Volume per atom of NaF (rock salt) as a function of share of F replaced by Br

We look for the share of F replaced by Br at which NaF (rock salt) has a volume per atom of 27.531 Å³. A deviation of up to 0.700 Å³ is accepted. Each run is a PBE calculation with GPAW 26.7.0. Runs are only possible at 0, 25, 50, 75 and 100 %.

Run 1 is at 75 % and gives 24.704 Å³. We are below the target. With one point the direction is unclear, so the next run is at 25 %. It yields 17.689 Å³.

A straight line through the last two runs reaches the target at about 95 %. The nearest available setting is 100 %, which gives 27.485 Å³. That is close enough to 27.531 Å³. We stop after three runs.